Screening films with (11-20) faces for a given minimum direct gap

Candidates: 11 films with (11-20) faces. Wanted: a minimum direct gap of 1.0 eV, allowing 0.1 eV. Each is calculated in turn with PBEsol in VASP 6.6.1. Mean nearest-neighbour distance for each candidate, from earlier calculations:

| candidate | crystal structure | film | mean nearest-neighbour distance (Å) |
|---|---|---|---|
| GaIn2As2P(11-20) | P3m1 | 8.3 Å | 2.488 |
| Y2AlInN4(11-20) | P3m1 | 3.6 Å | 1.990 |
| Al3AsPN(11-20) | P3m1 | 7.3 Å | 2.109 |
| YScAl2N4(11-20) | R-3m | 6.2 Å | 1.947 |
| Al2Ga4SbAsP4(11-20) | – | 8 Å, As at the surface | 2.381 |
| Mg2Zn3S5(11-20) | R3m | 7.7 Å | 2.304 |
| Al2GaSb3(11-20) | P3m1 | 8.7 Å | 2.652 |
| AlGaO3(11-20) | R-3 | 7.3 Å | 1.844 |
| ZnHgS2(11-20) | – | 8 Å, S at the surface | 2.332 |
| GaAlN2(11-20) | R3m | 7.8 Å | 1.858 |
| ZnCdSe2(11-20) | P3m1 | 6.2 Å | 2.451 |

For films with (11-20) faces, a larger mean nearest-neighbour distance has mostly gone with a smaller minimum direct gap in earlier results. This guides the choice here. The first crystal calculated is Y2AlInN4(11-20), giving 1.5 eV. Since the last result is too high, tried Mg2Zn3S5(11-20) (a larger mean nearest-neighbour distance, 2.304 Å) and got 2.8 eV. The result for Mg2Zn3S5(11-20) moved away from the target, against the rule of thumb, so mean nearest-neighbour distance is not all that counts. Carrying on. Going to a larger mean nearest-neighbour distance because the value is too high: Al2GaSb3(11-20), mean nearest-neighbour distance 2.652 Å, result 1.0 eV. Match found: this is the crystal that was looked for. Search closed.